### Finding the biaxial strain in the (0001) plane that gives HfSeS (P3m1) a target maximum zone-centre phonon frequency without LO shift

Which biaxial strain in the (0001) plane brings the maximum zone-centre phonon frequency without LO shift of HfSeS (P3m1) to 308.0 cm⁻¹, within 0.6 cm⁻¹? PBE+D3(BJ) calculations in GPAW give the answer. Calculations can be done at -1, -0.5, 0, +0.5 and +1 % and at no other settings.

The search starts at 0 %, which gives 304.9 cm⁻¹. Too low. One run gives no direction, so the second is at -0.5 %, giving 308.1 cm⁻¹. This is within tolerance of the target, so the search ends. An interpolation between runs gives about -0.484 % for exactly 308.0 cm⁻¹.